# Finding the biaxial strain in the (0001) plane that gives HfWN2 (P-6m2) a chosen density of states near the Fermi level

For HfWN2 (P-6m2), we search for the biaxial strain in the (0001) plane that gives a density of states near the Fermi level of 0.374 states/eV per atom within 0.008 states/eV per atom. The calculations use r2SCAN in VASP. The available settings are 0, +1.5, +3 and +4.5 %, and no others.

Our first run uses 0 % and returns 0.211 states/eV per atom. A first result below the target at the outermost setting leaves only one direction open. The search therefore turns to +1.5 % and finds 0.282 states/eV per atom.

A straight line through the two latest results crosses the target near +3.4 %. We therefore calculate at +3 %, the nearest setting, and get 0.328 states/eV per atom. A straight line through the last two runs reaches the target at about +4.5 %. The nearest available setting is +4.5 %, and it gives 0.373 states/eV per atom. With this value inside the tolerance, no further run is needed.